The minimum direct gap across crystals of space group R3m: finding a match

Here the question is which crystal among 16 crystals of space group R3m reaches a minimum direct gap of 3.20 eV, within 0.10 eV. We calculate the minimum direct gap candidate by candidate with PBEsol in FLEUR. The crystal structures used here had been relaxed beforehand with PBE.

To guide the choice, the table below lists the mean atomic mass of each candidate, which is already known.

```
candidate  mean atomic mass (u)
GaAlP2                       40
GeTe                        100
ScInN2                       47
Li2ZnCdP2                    42
AlGaSbAs                     73
SiC                          20
Si3Ge                        39
Mg2TeS                       52
CdZnS2                       60
ScAlN2                       25
MgAlInO4                     33
LiAlO2                       16
Cd5Se2S3                     82
ZnS                          49
ScGaN2                       36
BaTiO3                       47
```

The choice of candidates is guided by earlier results for crystals of space group R3m, in which a higher mean atomic mass mostly comes with a smaller minimum direct gap. Our first choice is ScAlN2. Its minimum direct gap is 3.06 eV. Since we are below the target, the next candidate should have a lower mean atomic mass. We choose SiC, whose mean atomic mass is 20 u, and get 3.14 eV. The search among the crystals is complete, since this one meets the target of 3.20 eV.